The volume per atom of Au (fcc) is to be brought to 16.72 Å³ (tolerance 0.20 Å³) by varying the isotropic strain. Each run uses r2SCAN in the unnamed plane-wave code. Settings that can be run are limited to -1.51, 0, +1.13, +1.73, +4.17 and +5.51 %.

Starting at 0 %, the result is 17.54 Å³. The value is too high. A stretched lattice has more volume per atom, so the search moves to -1.51 %, which gives 16.75 Å³. That meets the target 16.72 Å³ within tolerance. Search stopped after two runs.